I looked for the biaxial strain in the (001) plane that brings the volume per atom of HfO2 (rutile) to 12.94 Å³, within 0.04 Å³, using PBE in SIESTA. For reference, the setup only allows runs at 0, +1.2, +2.4 and +3.6 %.

At 0 %, the first calculation comes out at 12.81 Å³. As the value is too low and stretching a crystal usually gives it more volume, the search shifts to +2.4 %. That run gave 13.24 Å³. Going by a straight line through the previous two points, the target should be near +0.7 %. At +1.2 %, the nearest setting on offer, the result is 13.02 Å³. No setting hits the target here. 0 % and +1.2 % are neighbours, and 12.94 Å³ lies between their results, but neither lands within the tolerance. The closest is +1.2 %, with 13.02 Å³. A straight line between the two results reaches 12.94 Å³ at about +0.7 %.

Below is the full list of runs, in the same order as they were carried out.

```
strain (%)  volume per atom (Å³)
0                          12.81
2.4                        13.24
1.2                        13.02
```